Task: among 11 crystals that contain lithium, find one with a longitudinal speed of sound of 3.906 km/s, within 0.080 km/s. I compute one candidate at a time, using PBEsol in the unnamed plane-wave code. Each candidate's mean nearest-neighbour distance, taken from earlier calculations, is shown below.

| candidate | mean nearest-neighbour distance (Å) |
|---|---|
| LiAlTe2 (I-42d) | 2.6503 |
| NaLiNb2O6 (R3) | 1.9620 |
| LiRhO2 (R-3m) | 2.0789 |
| Li9Bi2Sb (Immm) | 2.8337 |
| LiAgGe (P6_3/mmc) | 2.6660 |
| LiAl2AgSe4 (I-4) | 2.4413 |
| LiTi2 (P6_3/mmc) | 2.6345 |
| Li2AlInSeS3 (P1) | 2.3427 |
| LiGa3As2Se2 (P-4m2) | 2.4474 |
| Li2Al2TeSe3 (C2) | 2.4585 |
| LiBS2 (I-42d) | 2.0478 |

My choice follows earlier results for crystals that contain lithium, in which the longitudinal speed of sound is mostly lower where the mean nearest-neighbour distance is larger. I begin with LiBS2 and get a longitudinal speed of sound of 7.229 km/s. Too high. Moving to a larger mean nearest-neighbour distance, the next choice is Li9Bi2Sb (2.8337 Å), which yields 3.703 km/s. That is below the target. Next is LiAgGe, with a smaller mean nearest-neighbour distance of 2.6660 Å. Result: 3.921 km/s. So this is the one, and I stop here.